Adjusting share of Cu replaced by Au to reach a target mean nearest-neighbour distance in In2Cu3Ag3 (Pmm2)

The question is at which share of Cu replaced by Au the mean nearest-neighbour distance of In2Cu3Ag3 (Pmm2) reaches 2.884 Å, within 0.020 Å. Calculations with optB88-vdW in SIESTA 5.4.2 are used to answer it. The accessible settings are limited to 0, 33.3, 66.7 and 100 %, and the answer is therefore confined to these values.

The series began at 0 %, with a result of 2.689 Å.

Because the first run was made at the extreme setting and its result was too low, the search can proceed in one direction only. The run at 33.3 % followed and gave 2.815 Å.

A straight line through the last two runs reaches the target at about 52 %. The nearest available setting, 66.7 %, gave 2.821 Å.

Since the last step did not go far enough, 100 % was tried next. The result was 2.923 Å.

No available setting gives a result within the tolerance. The two settings on either side of the target of 2.884 Å are 66.7 % and 100 %, and the closer of them is 100 %, which gave 2.923 Å. Linear interpolation between their results indicates a setting of about 87 %.